In this exercise we search among 10 crystals of space group R3 for one whose minimum direct gap is 4.86 eV within 0.10 eV. Each candidate is calculated in turn with r2SCAN in VASP 6.6.1. The crystal structures used here had been relaxed beforehand with another method, PBE.

The mean atomic mass is already known for every candidate and is listed in the table below.

```
candidate,mean atomic mass (u)
Mg2HfSiO6,35.1
Mg2ZrSiO6,26.4
MgCdPb2O6,64.7
YSc3O6,32.0
Li2MoSnO6,32.5
Li2TaAsO6,36.6
Na2TaNbO6,41.6
Mg2TiSiO6,22.1
Sc3AlO6,25.8
Mg2GeSnO6,33.6
```

Earlier results for crystals of space group R3 show that mean atomic mass and minimum direct gap mostly move in opposite directions, so that a higher mean atomic mass tends to go with a smaller value of minimum direct gap. We use this to guide the choice among the candidates.

We start with Sc3AlO6, for which the calculation gives 5.00 eV. Since the result is too high, we choose Mg2ZrSiO6, whose mean atomic mass of 26.4 u is higher. The calculation gives 5.26 eV. The step to Mg2ZrSiO6 went against the rule of thumb and away from the target. The mean atomic mass alone does not settle the matter, so we go on. We are above the target and therefore move to a higher mean atomic mass. For Li2MoSnO6, at 32.5 u, we find 2.68 eV. A linear estimate from the last two points places the target at a mean atomic mass of roughly 27.3 u. We therefore take YSc3O6 (32.0 u), the nearest of those left, and obtain 4.93 eV. This crystal is therefore the one we were looking for.